# A crystal with the wanted change in volume per atom, picked from barium-doped crystals

Which of these 10 barium-doped crystals has a change in volume per atom of 2.12 %, give or take 0.10 %? We work through them one by one with MACE-MPA-0 runs in MACE.

Below is the distance to the site's neighbours per candidate, as found in earlier calculations.

| candidate | crystal structure | defect | mean distance to neighbours (Å) |
|---|---|---|---|
| LaSb | rock salt | Ba-doped, cell of 32 atoms | 3.412 |
| CsRbH2 | P4/mmm | Ba-doped, cell of 32 atoms | 2.880 |
| SrCaO4 | C2 | Ba-doped, cell of 54 atoms | 2.689 |
| SrAg2Ge2 | I4/mmm | Ba-doped, cell of 25 atoms | 3.517 |
| SrTl | P4/mmm | Ba-doped, +2.4% biaxial strain in the (001) plane, cell of 32 atoms | 3.859 |
| LaC2 | I4/mmm | Ba-doped, cell of 24 atoms | 2.933 |
| KNbSO2 | P4mm | Ba-doped, cell of 30 atoms | 2.994 |
| LaTaO4 | Cmc2_1 | Ba-doped, cell of 24 atoms | 2.826 |
| Rb | bcc | Ba-doped, cell of 32 atoms | 4.840 |
| PbF2 | fluorite | Ba-doped, cell of 24 atoms | 2.681 |

Among barium-doped crystals, a larger distance to the site's neighbours mostly goes with a smaller change in volume per atom in earlier results. We use that to guide the choice.

First candidate: Ba-doped SrAg2Ge2, with a change in volume per atom of 1.33 %.

That falls short. Trying a smaller distance to the site's neighbours with Ba-doped LaSb (3.412 Å) gives 1.56 %.

Below target. Next is Ba-doped KNbSO2, with a smaller distance to the site's neighbours (2.994 Å). Result: 0.38 %.

The result for Ba-doped KNbSO2 goes against the guide, so there is more at play than distance to the site's neighbours. We keep going. Since the result falls short of the target, the next candidate is chosen with a smaller distance to the site's neighbours. This is Ba-doped PbF2, with a distance to the site's neighbours of 2.681 Å, and its calculation yields 2.14 %.

That settles it: this is the crystal we were looking for.